**On the choice of pressure that gives NiSi2 (fluorite) a desired mean nearest-neighbour distance**

We ask what pressure brings the mean nearest-neighbour distance of NiSi2 (fluorite) to 2.325 Å, allowing a deviation of 0.001 Å. The answer is sought through calculations with PET-MAD-S 1.6 in UPET. The search is confined to the settings 0, 1.5, 3 and 4.5 GPa, since these are the only ones at which a run can be made.

Starting at 3 GPa, one obtains 2.312 Å. It is known that pressure usually brings the atoms closer together. With the current value too low, this fixes the side on which the search must continue, and the run with 1.5 GPa returned 2.318 Å. Taking the last two results as lying on a straight line gives an estimate of about -0.2 GPa for the target. The closest setting available is 0 GPa, where the calculation gives 2.325 Å. The result falls within the tolerance of the target, and the search is complete after three runs.

All of these calculations are gathered in the table that follows, in the order in which they were performed.

```
pressure (GPa)  mean nearest-neighbour distance (Å)
3                                             2.312
1.5                                           2.318
0                                             2.325
```